This search finds the pressure for which the lattice parameter c of ZnPbSe2 (R3m) equals 23.7881 Å within 0.0300 Å. Calculations: PBEsol, GPAW. Calculations exist for 0, 1.5, 3 and 4.5 GPa and for no other settings.

The first run, at 1.5 GPa, gives 24.1676 Å.

The value so far is too high. Since pressure usually shortens the lattice parameters, the next setting is 4.5 GPa. It gives 23.8045 Å. The result meets the tolerance. We stop here.